Dependence of the mean nearest-neighbour distance of AlGa2N3 (P3m1) on pressure

At what pressure does AlGa2N3 (P3m1) have a mean nearest-neighbour distance of 1.896 Å, within 0.002 Å? Calculations with CHGNet 0.3.0+D3(BJ) in the chgnet package answer this. Runs exist for 0, 4, 8, 12 and 16 GPa only.

The search begins at 0 GPa, with a result of 1.919 Å. It is known that pressure usually brings the atoms closer together. With the current value too high, the next run uses 8 GPa and yields 1.895 Å. The search is complete after two runs, since the result lies within the tolerance. Interpolation between the runs places an exact 1.896 Å at roughly 7.67 GPa.